## A search among crystals that contain aluminium for a specified shear modulus

Which of 14 crystals that contain aluminium has a shear modulus of 105.91 GPa, within 3.00 GPa? The shear modulus is calculated for one candidate at a time with PET-OMAD-S in UPET.

Previous calculations give the following volumes per atom for the candidates.

| candidate | volume per atom (Å³) |
|---|---|
| YVAl6 (Cmmm) | 16.653 |
| AlInO3 (R3c) | 10.217 |
| V2AlGaO8 (P-1) | 9.491 |
| LiAl2Rh (Heusler) | 13.346 |
| Al4AsP3 (Cm) | 21.032 |
| TaAl2SbO8 (P2) | 10.057 |
| CaAl2Ga2 (P-3m1) | 21.769 |
| NbAl2C3 (Immm) | 10.139 |
| Nb3Al (Pm-3n) | 17.034 |
| Ti3Al2W3C4 (P3m1) | 12.014 |
| ZnAl4As4S (R3m) | 22.220 |
| SrAl2 (cubic Laves) | 22.908 |
| Zr2Al3Ga3 (P-4m2) | 16.680 |
| AlB2 (P6/mmm) | 8.455 |

For crystals that contain aluminium, previous results indicate that the shear modulus is mostly lower where the volume per atom is larger. The choice of candidates is guided accordingly.

The first candidate is LiAl2Rh, with a shear modulus of 55.68 GPa. Since the value falls short of the target, the next candidate has a smaller volume per atom. This is AlB2 (8.455 Å³), which yields 104.83 GPa. This crystal therefore meets the requirement, and the search concludes after two runs.